# Screening crystals of space group P4/mmm by refractive index

We look for a crystal among 12 crystals of space group P4/mmm with a refractive index of 1.51. A result within 0.04 counts. Each candidate is calculated on its own with PBE in VASP.

Earlier calculations give the band gap for each candidate. They are listed in the table below.

```
candidate  band gap (eV)
Li4SeS              2.97
NaLiCl2             5.43
SrCaF4              6.77
SrTi2SnO6           1.56
LaScGa2O6           1.81
Li4SO               2.78
HfAl2SnO6           1.67
CsKCl2              4.58
RbNaTa2O6           2.14
Ca6AsPCl6           1.83
NaTlI2              2.19
Ca2TaAlO6           1.72
```

Among crystals of space group P4/mmm, a larger band gap mostly goes with a lower refractive index. This is known from earlier results. It guided my choice.

First we calculate Li4SO. It gives 1.90. That value is too high. We move to a larger band gap and take CsKCl2, whose band gap is 4.58 eV. The result is 1.52. This is within the tolerance. So this crystal is the one, found after two runs.